## CoNiSi4 (P4/mmm): choosing the biaxial strain in the (001) plane to reach a given in-plane stress

This section determines the biaxial strain in the (001) plane at which CoNiSi4 (P4/mmm) has an in-plane stress of 2.12 GPa, to within 0.50 GPa, using PET-MAD-S 1.6 calculations in UPET. I could run the calculations only at the following settings: -2, -1, +1 and +2 %.

The starting point was -1 %, where the value came out as -2.48 GPa.

The last result was too low, and because more stretching needs more tensile stress, the following run used +2 %. It returned 4.58 GPa.

From a straight line through the previous two runs, I estimated about +1.0 %. The nearest setting available was +1 %, where the value came out as 2.30 GPa.

With this value inside the tolerance, I ended the search, having made three runs.